Which of 10 crystals that contain phosphorus has a minimum direct gap of 3.146 eV, within 0.030 eV? To find out, I calculated the minimum direct gap with B3PW91 in PySCF for one candidate after another. I took the crystal structures as relaxed with PBEsol and did not relax them again.

For all candidates the mean atomic mass was known beforehand, as listed here.

```
candidate         mean atomic mass (u)
AlGaIn2P4 (P3m1)                  56.3
GaBSbP (P3m1)                     58.3
CdSnP2 (I-42d)                    73.3
AlGa3As3P (Pm)                    61.5
Al2InP3 (P3m1)                    43.6
GaIn2AsP2 (Imm2)                  72.7
In4As3P (P-43m)                   89.4
GaInP2 (P3m1)                     61.6
OsP2 (Pnnm)                       84.1
AlInAsP (R3m)                     61.9
```

In my earlier results for crystals that contain phosphorus, those with a higher mean atomic mass mostly have a smaller minimum direct gap. I used this to guide the choice, but only within crystals that contain phosphorus.

For the first candidate, GaInP2, I obtained 1.730 eV. Too low. I picked AlGaIn2P4 next, with a lower mean atomic mass of 56.3 u, and obtained 1.958 eV. That is too low, so I moved to a crystal with a lower mean atomic mass: Al2InP3, at 43.6 u. It gave 3.156 eV. That matches the target of 3.146 eV within the tolerance, which makes this crystal the one sought. The search took three runs.